The question here: at what biaxial strain in the (001) plane does the mean nearest-neighbour distance of Si2P2O (Cmc2_1) reach 1.8865 Å, within 0.0010 Å? We answer it with MACE-MPA-0 calculations in MACE. Calculations can be done at -2, -1, 0, +1 and +2 % and at no other settings.

A first run at 0 % comes out at 1.8917 Å. We are too high at the moment. Recall that stretching a crystal usually moves its atoms apart. Following that, we try -1 % next, which gives 1.8865 Å. That meets the target, so we stop after two runs.